### Finding the pressure at which GeSb2Te4 (I-4m2) reaches a target lattice parameter a

For GeSb2Te4 (I-4m2), which pressure brings the lattice parameter a to 6.0728 Å? We accept a result within 0.0040 Å. Calculations are done with PBE, using VASP. The available settings are 0, 0.5, 1 and 2 GPa. No other values can be run.

First run: 0 GPa. Result: 6.1155 Å. So far the value is too high. Physics helps here: pressure usually shortens the lattice parameters. The next run therefore uses 1 GPa and gives 6.0743 Å. That is close enough to 6.0728 Å. We stop here.